Search among 15 crystals that contain aluminium for a minimum direct gap of 5.94 eV, within 0.20 eV. Each candidate is calculated separately with PBE0@PBE, using GPAW 26.7.0. The geometries come from an earlier relaxation with PBEsol.

The following table lists the mean atomic mass of the candidates, which is known beforehand.

<table>
<tr><th>candidate</th><th>structure</th><th>mean atomic mass (u)</th></tr>
<tr><td>AlPO4</td><td>P2_1</td><td>20.33</td></tr>
<tr><td>AlGaInN3</td><td>P3m1</td><td>42.26</td></tr>
<tr><td>AlGa2InAs4</td><td>I-42m</td><td>72.62</td></tr>
<tr><td>AlGaIn6P8</td><td>Pm</td><td>64.59</td></tr>
<tr><td>TaAlO4</td><td>C2/m</td><td>45.32</td></tr>
<tr><td>AlInP2</td><td>P-4m2</td><td>50.94</td></tr>
<tr><td>BaAlBO3F2</td><td>P-62c</td><td>32.64</td></tr>
<tr><td>Al2Ga4As5P</td><td>Cm</td><td>61.54</td></tr>
<tr><td>AlGaIn2N4</td><td>Pm</td><td>47.80</td></tr>
<tr><td>Al3Ga2InP6</td><td>Pm</td><td>43.42</td></tr>
<tr><td>TaAlO4</td><td>I-4m2</td><td>45.32</td></tr>
<tr><td>MgZrAl4N6</td><td>Cm</td><td>25.62</td></tr>
<tr><td>Al3InO6</td><td>Pc</td><td>29.18</td></tr>
<tr><td>Ga3AlN4</td><td>Cm</td><td>36.52</td></tr>
<tr><td>YAlO3</td><td>cubic perovskite</td><td>32.78</td></tr>
</table>

Within crystals that contain aluminium, earlier results show that candidates with a higher mean atomic mass mostly have a smaller minimum direct gap. The next candidate is chosen accordingly. We start with AlGaInN3. The result is 3.86 eV. The value is below the target. The next candidate, Al3InO6, has a lower mean atomic mass of 29.18 u and yields 6.06 eV. This is the crystal that was looked for. The search took two runs.